Which of 16 crystals of space group I-42d has a Debye temperature of 319.27 K, within 20.00 K? To answer this, the Debye temperature was calculated one candidate at a time using SevenNet-0 in SevenNet.

From earlier calculations, the mean nearest-neighbour distance is available for every candidate, as shown in the following table.

```
candidate  mean nearest-neighbour distance (Å)
ZnBeS2                                   2.184
GaInAs2                                  2.548
Al2GeSe                                  2.480
GaAlAs2                                  2.481
LiGaS2                                   2.340
MgGeAs2                                  2.514
BeGeN2                                   1.802
MnCdS2                                   2.465
Si2PbN4                                  1.820
MgSiN2                                   1.850
B2PN                                     1.699
MnCdSe2                                  2.593
Ga2GeSe                                  2.492
CdGeP2                                   2.421
MgSiP2                                   2.339
MgSiAs2                                  2.449
```

For crystals of space group I-42d, earlier results indicate that a larger mean nearest-neighbour distance usually goes together with a lower Debye temperature. This helped in deciding which candidate to try.

The first candidate is Al2GeSe, whose Debye temperature comes out as 254.75 K. Because the last result is too low, CdGeP2 was taken next, as its mean nearest-neighbour distance of 2.421 Å is smaller, and the calculation gives 252.97 K. This does not fit the rule of thumb, since the result for CdGeP2 is further from the target, which means that more than the mean nearest-neighbour distance is involved, and the search continues. Because the last result is too low, MgSiP2 was taken next, as its mean nearest-neighbour distance of 2.339 Å is smaller, and the calculation gives 407.06 K. A linear estimate from the last two results places the target near a mean nearest-neighbour distance of 2.386 Å. Among the candidates left, LiGaS2 is closest at 2.340 Å, and its result is 322.10 K. Since this result lies within the tolerance, this crystal is the one being looked for, and the search was complete after four runs.